Here I determine, with PBE calculations in GPAW, the pressure at which Cs2Ge2I3Br3 (Pmmm) has a volume per atom of 38.641 Å³ within 0.100 Å³. Only the settings 0, 0.5, 1 and 1.5 GPa can be calculated here.

At 0 GPa, the first result is 39.630 Å³. The last result was too high. Since pressure lowers the volume per atom, the target lies toward 1 GPa, and that run gave 37.896 Å³. From a straight line through the last two points, the target should lie at about 0.57 GPa. The closest setting I can use is 0.5 GPa, and it gives 38.709 Å³. With this, the search is done. The result is within the tolerance, and it took three runs.